To find which of 10 crystals that contain yttrium has a maximum zone-centre phonon frequency without LO shift of 805.41 cm⁻¹, within 10.00 cm⁻¹, we run SevenNet-0+D3(BJ) calculations in SevenNet on one candidate at a time. Here is the bulk modulus of each candidate, as found in earlier calculations.

```
candidate         structure  bulk modulus (GPa)
YAl2GaN4              P-42m                 165
LaY2ScO6                 R3                 139
LaYAl2O6              P-3m1                 162
Y6ScInN8               R-3m                 159
Li6LaYP4               P2/m                  66
YAlO3      cubic perovskite                 204
Na2CeYSe4              C2/m                  41
LaLuY2O6               P3m1                 141
YAlO3                  Imma                 191
YGa2InO6              P-3m1                 165
```

In earlier results for crystals that contain yttrium, the maximum zone-centre phonon frequency without LO shift mostly rises with the bulk modulus, so a higher bulk modulus points to a higher maximum zone-centre phonon frequency without LO shift. This guides our choice.

Starting with LaY2ScO6, we get a maximum zone-centre phonon frequency without LO shift of 581.73 cm⁻¹. That is too low, so the next crystal should have a higher bulk modulus: YAlO3 (Imma), with 191 GPa. It gives 759.06 cm⁻¹. This lies below the target. A crystal with a higher bulk modulus comes next, namely YAlO3 (cubic perovskite) (204 GPa), and the result is 807.64 cm⁻¹. That is close enough to the target of 805.41 cm⁻¹, so this crystal is the answer.